The question was at which strain along [1-100] under uniaxial stress the transverse strain of GaN (wurtzite) reached -0.435 %, within 0.040 %. I answered it with calculations using PET-OMat-S in UPET. The set of settings open to calculation was -2, -1, +1 and +2 %, and nothing else.

At -1 %, the first result was 0.204 %. Since a crystal that is stretched in one direction usually shrinks across it and the current value was too high, the next run went to +1 %. That run gave -0.212 %. A linear estimate from the previous two points gave about +2.1 %. I ran the nearest available setting, +2 %, which gave -0.419 %. The result was within the tolerance, which ended the search after three runs.